Target maximum zone-centre phonon frequency without LO shift of Ti3Ga (P6_3/mmc) via control of biaxial strain in the (0001) plane

Objective: find the biaxial strain in the (0001) plane at which the maximum zone-centre phonon frequency without LO shift of Ti3Ga (P6_3/mmc) reaches 306.4 cm⁻¹ within 1.0 cm⁻¹. Each run is an r2SCAN calculation in the unnamed code. Runs are available only at the following settings: -1.5, -0.75, 0, +0.75 and +1.5 %.

The first run is made at -1.5 % and gives 313.5 cm⁻¹. Run 1 was made at an extreme setting, and its result was too high. The search therefore continues on one side only, with 0 %. Result: 298.7 cm⁻¹. A straight line through the last two runs reaches the target at about -0.78 %. The nearest available setting is -0.75 %, which gives 306.2 cm⁻¹. The result agrees with the target of 306.4 cm⁻¹ within the tolerance. The search is complete after three runs.

Each run described above appears below, ordered by time of execution.

\begin{tabular}{lr}
\hline
strain (\%) & max. phonon at Γ, no LO shift (cm⁻¹) \\
\hline
-1.5 & 313.5 \\
0 & 298.7 \\
-0.75 & 306.2 \\
\hline
\end{tabular}